This search looks among 10 crystals of space group P-6m2 that contain carbon for one with an elastic constant C11 of 356 GPa, within 10 GPa. Candidates are calculated one by one with r2SCAN in the unnamed code.

Earlier calculations report the mean nearest-neighbour distance for all candidates. The values are collected in the following table.

```
candidate,mean nearest-neighbour distance (Å)
Mo2AlC,2.3185
Nb2WCN2,2.1867
Mo2GeC,2.3095
TiNbAlC,2.3162
TaNb2C3,2.2671
Ta2NbCN2,2.2282
TiNb3C2N2,2.1814
NbAlWC,2.3079
TaW2C3,2.2022
NbW2CN2,2.1928
```

For crystals of space group P-6m2 that contain carbon, earlier results link the mean nearest-neighbour distance and the elastic constant C11. A larger mean nearest-neighbour distance mostly means a lower elastic constant C11. The choice of candidates follows this rule. The search begins with TaW2C3. Its elastic constant C11 is 654 GPa. The value exceeds the target. Mo2AlC, whose mean nearest-neighbour distance is larger at 2.3185 Å, is calculated next. It gives 361 GPa. This is the crystal we were looking for. No more candidates are needed.